Which of 8 crystals that contain oxygen has a shear modulus of 20.4 GPa, within 2.0 GPa? We answer this one candidate at a time. Each calculation uses SevenNet-l3i5+D3(BJ) in SevenNet.

Each candidate's formation energy was calculated before. The values are listed here.

\begin{tabular}{lr}
\hline
candidate & formation energy (eV/atom) \\
\hline
Sr2ZrTiO6 (Amm2) & -3.2402 \\
Si3SnO8 (Pmm2) & -2.3422 \\
BiSbBr2O2 (Imma) & -1.2800 \\
GaNO4 (I-4) & -0.6209 \\
HfTiZn2O6 (R3) & -2.5330 \\
ZnAlTlO4 (R3m) & -1.7291 \\
LaYScAlO6 (R3) & -3.3631 \\
Ta6NbSbN8O8 (P1) & -1.6774 \\
\hline
\end{tabular}

The choice rests on earlier results for crystals that contain oxygen. There, a higher formation energy mostly comes with a lower shear modulus.

We start with LaYScAlO6. The result is 65.7 GPa. The value is too high. We choose Si3SnO8, whose formation energy is higher, at -2.3422 eV/atom. It returns 138.6 GPa. This result of Si3SnO8 runs against the guide. So the formation energy is not the only thing that counts. We go on with the search. As the value is above the target, GaNO4 is chosen next for its higher formation energy of -0.6209 eV/atom. It yields 19.2 GPa. This crystal is the one we were looking for. The search ends.